# Protocol: selecting one of the crystals that contain boron by its shear modulus

Aim: a crystal among 10 crystals that contain boron with a shear modulus of 169.79 GPa, within 5.00 GPa. Method: PET-OMAD-S in UPET, one candidate at a time.

From earlier calculations I already have the formation energy for every candidate:

```
candidate	structure	formation energy (eV/atom)
Ti2NbB6	R-3m	-1.029
AlBP2	R3m	-0.219
InB5P6	Cm	-0.172
InB2N3	Cm	-0.709
GaCuBTe4	I-4	0.015
Al2GaB5N8	Pm	-0.956
ScBN2	P4/mmm	-0.107
ScAl2B5As8	Cm	0.049
InBSbN	R3m	0.048
NbMoB4	Immm	-0.555
```

I guide the choice by a trend seen in earlier results for crystals that contain boron: those with a higher formation energy mostly have a lower shear modulus.

Run 1: GaCuBTe4, with a shear modulus of 18.13 GPa.

Since the result falls short of the target, I choose Al2GaB5N8, with a lower formation energy of -0.956 eV/atom. It yields 171.90 GPa.

This is the crystal sought. The search is complete.